# Identifying a crystal with a prescribed lattice parameter c among crystals of space group Cmm2 that contain zinc

To find a crystal among 9 crystals of space group Cmm2 that contain zinc whose lattice parameter c equals 8.01 Å within 0.08 Å, we calculated the lattice parameter c candidate by candidate using PBE in GPAW 26.7.0. For all candidates, the mean atomic mass is available in advance and is summarized below.

| candidate | mean atomic mass (u) |
|---|---|
| Zn3CdSe2S2 | 66.3 |
| Y3ZnTlAs2P2 | 83.1 |
| Zn3Cd3Te2C2 | 81.3 |
| ZnCd3Te2S2 | 90.2 |
| Zn3Cd3Se2C2 | 71.5 |
| Zn3Cd3C2S2 | 62.2 |
| Zr3Hf2NbZn6 | 93.0 |
| ZnCd3Te2Se2 | 102.0 |
| Zr3HfNb2Zn6 | 85.9 |

The choice of candidates was guided by earlier results for crystals of space group Cmm2 that contain zinc, in which a higher mean atomic mass mostly goes together with a larger lattice parameter c.

We began with Zn3CdSe2S2, for which the calculation yields 5.70 Å.

As the value lies below the target, the search continued with Zr3Hf2NbZn6, which has a higher mean atomic mass of 93.0 u and gives 7.96 Å.

Its value matches the target of 8.01 Å within the tolerance, so this is the crystal that was sought.